We ask at which biaxial strain in the (11-20) plane the band gap of Al3InO6 (R3) reaches 3.714 eV, within 0.020 eV, and answer this with PBEsol calculations in Quantum ESPRESSO 7.5. Runs are available at -1.5, 0, +1.5 and +3 % and at no other settings.

At +3 %, the starting point, the result is 3.321 eV. Because the first run was already at a limit of the range and came out too low, the remaining choices all fall on one side. 0 % was next in line and produced 3.631 eV.

Following a straight line through the two most recent runs, we expect the target around −0.8 %. At −1.5 %, the nearest available setting, we obtain 3.705 eV. This meets the target of 3.714 eV within the tolerance, which concludes the search.